This section searches 11 crystals that contain phosphorus for a bulk modulus of 78.4 GPa, with a tolerance of 6.0 GPa. We compute the bulk modulus of one candidate after another with PBEsol in GPAW 26.7.0. The table below lists the formation energy for every candidate, taken from earlier calculations.

| candidate | structure | formation energy (eV/atom) |
|---|---|---|
| Al4As3P | Pmm2 | −0.4652 |
| Al2InBiP2 | Cm | −0.2242 |
| NbP2 | I4/mmm | −0.7266 |
| Cs4HgP2 | R-3m | −0.3867 |
| Al2InAsP2 | I-4m2 | −0.4033 |
| Nb6As5P | C2 | −0.8102 |
| TaP4 | P4/mmm | −0.2921 |
| In3As2P | P3m1 | −0.2038 |
| ZnSnAsP | P3m1 | −0.1302 |
| AlP | wurtzite | −0.5755 |
| KSnP | P6_3mc | −0.3762 |

The choice of the next candidate follows a trend seen in earlier results for crystals that contain phosphorus: a higher formation energy mostly comes with a lower bulk modulus. For KSnP, our first candidate, the calculation yields 31.7 GPa. We are below the target and move to AlP, whose formation energy of −0.5755 eV/atom is lower. This gives 86.8 GPa. The last two results, joined by a straight line, point to a formation energy of about −0.5451 eV/atom. Of the candidates left, Al4As3P (−0.4652 eV/atom) comes closest, and its calculation returns 75.8 GPa. The crystal therefore satisfies the condition, and the search stops here.